This search goes through 13 crystals that contain sulfur to find one with a band gap of 2.7 eV within 0.1 eV. The calculations use r2SCAN+D4 in the unnamed plane-wave code, one crystal at a time. These calculations start from structures that had previously been relaxed with r2SCAN. The mean atomic mass of each candidate is already known and is listed in the following table.

| candidate | structure | mean atomic mass (u) |
|---|---|---|
| ZnS | R3m | 49 |
| Ga2S3 | Cc | 47 |
| In2TeS | Pmn2_1 | 97 |
| MgZn4S5 | Imm2 | 45 |
| Cd3SeS2 | P-3m1 | 80 |
| Cd6TeSe2S3 | Cm | 88 |
| Li2Al2SeS3 | C2 | 30 |
| CuAg2SeC3S2N3 | Cm | 42 |
| Li2AlInSeS3 | P1 | 41 |
| ZnCd2S3 | C2 | 64 |
| Li2In2SeS3 | C2 | 52 |
| ZnS | P6_3mc | 49 |
| Zn2SeS | R3m | 60 |

Earlier results for crystals that contain sulfur show that those with a higher mean atomic mass mostly have a smaller band gap. This guides the choice of the next candidate. A first calculation, for ZnCd2S3, yields 1.8 eV. This is too low, so a crystal with a lower mean atomic mass is next: MgZn4S5, whose mean atomic mass is 45 u. It gives 2.9 eV. This is too high, so a crystal with a higher mean atomic mass is next: ZnS (R3m), whose mean atomic mass is 49 u. It gives 2.8 eV. This is the crystal that was looked for, so the search ends here.